# The biaxial strain in the (100) plane required for a chosen volume per atom in Ca2WN2 (C2/m)

The volume per atom of Ca2WN2 (C2/m) depends on the biaxial strain in the (100) plane. We seek the setting that gives 17.2 Å³, within 0.1 Å³, using calculations with PBE in SIESTA. The search is restricted to the settings at which runs can be performed, namely -1.5, 0, +1.5 and +3 %.

The calculation at +3 %, our starting point, gives 17.6 Å³.

As the value found so far is too high and stretching a crystal usually gives it more volume, the search continues with +1.5 %. The result at this setting is 17.2 Å³. The result is within the tolerance, so the target of 17.2 Å³ is met and no further runs are needed.